The question is at which biaxial strain in the (0001) plane the maximum zone-centre phonon frequency without LO shift of AlInAsP (R3m) reaches 363.6 cm⁻¹, within 0.9 cm⁻¹. Calculations with SevenNet-l3i5 in SevenNet 0.13.0 are used to answer it. No settings other than -1.5, -1, -0.5 and 0 % could be computed in this series.

The first run, at 0 %, gave 357.9 cm⁻¹. Since the first run already sat at the end of the range and fell short of the target, the only settings left to test are on the opposite side. Setting -1 % was taken next and gave 369.6 cm⁻¹.

A linear estimate from the last two results places the target near -0.49 %. The run at -0.5 %, the closest setting available, gave 363.6 cm⁻¹. The result agrees with the target of 363.6 cm⁻¹ within the tolerance, so no further runs are needed. The search took three runs.